Screening of crystals of space group I4/mmm that contain nitrogen for a prescribed density

Sought is the crystal among 10 crystals of space group I4/mmm that contain nitrogen with a density of 2.39 g/cm³, within 0.10 g/cm³. The density is calculated one candidate at a time with PBE in VASP.

The candidates are listed with their known mean atomic mass.

| candidate | mean atomic mass (u) |
|---|---|
| ZnN2 | 31 |
| YSc2AlN4 | 33 |
| YSc2InN4 | 44 |
| YSc2GaN4 | 38 |
| Ga8P5N3 | 47 |
| Nb4SiCN2 | 55 |
| SrN2 | 39 |
| Nb4VN5 | 49 |
| GaIn2N3 | 57 |
| HfTi2N3 | 53 |

The choice is guided by a trend seen in earlier results for crystals of space group I4/mmm that contain nitrogen: the mean atomic mass and the density mostly rise together.

For YSc2InN4, the first candidate, the density comes out as 5.67 g/cm³. The result is too high. ZnN2, whose mean atomic mass is lower at 31 u, follows and gives 2.37 g/cm³. This crystal is therefore the one that was sought, and the search ends.